# Finding a crystal with a given density among crystals of space group Fm-3m that contain tungsten

Goal: one of 11 crystals of space group Fm-3m that contain tungsten with a density of 17.7 g/cm³, within 0.2 g/cm³. Candidates are calculated singly with PBEsol in GPAW.

For every candidate, the mean atomic mass is known in advance and given below.

```json
[
  {"candidate": "Ba2MnWO6", "mean atomic mass (u)": 60.9},
  {"candidate": "Ca3WO6", "mean atomic mass (u)": 40.0},
  {"candidate": "Sr2CrWO6", "mean atomic mass (u)": 50.7},
  {"candidate": "Na2TlWF6", "mean atomic mass (u)": 54.8},
  {"candidate": "Sr2CuWO6", "mean atomic mass (u)": 51.9},
  {"candidate": "K2AuWF6", "mean atomic mass (u)": 57.3},
  {"candidate": "ZnWPb2O6", "mean atomic mass (u)": 76.0},
  {"candidate": "K2CuWF6", "mean atomic mass (u)": 44.0},
  {"candidate": "Sr2CaWO6", "mean atomic mass (u)": 49.5},
  {"candidate": "Sr2CoWO6", "mean atomic mass (u)": 51.4},
  {"candidate": "Ta3W", "mean atomic mass (u)": 181.7}
]
```

Earlier results for crystals of space group Fm-3m that contain tungsten show that those with a higher mean atomic mass mostly have a higher density. I use this to choose the next candidate. My first run is for Sr2CuWO6, and the result is 7.0 g/cm³. Below the target. A crystal with a higher mean atomic mass comes next, Ta3W with 181.7 u, giving 17.7 g/cm³. The result lies within the tolerance, so this crystal is the one sought.